A target band gap of 3.762 eV, with a tolerance of 0.007 eV, is set for Mg8SeS7 (P3m1). The required strain along [0001] under uniaxial stress is located by calculations with HSE06@PBE in GPAW 26.7.0. The crystal structures had been relaxed beforehand with PBEsol. No settings other than -1, -0.5, 0, +0.5 and +1 % can be used for runs.

The initial calculation is performed at −1 % and yields 3.794 eV. The first run was made at one end of the available settings, and its value was too high. Only settings on one side remain, so 0 % was run next. It gave 3.724 eV.

From a straight line through the two most recent results, the target is expected near −0.54 %. At −0.5 %, the closest available setting, 3.759 eV is obtained. The target of 3.762 eV is thereby met within the tolerance. No further runs are needed.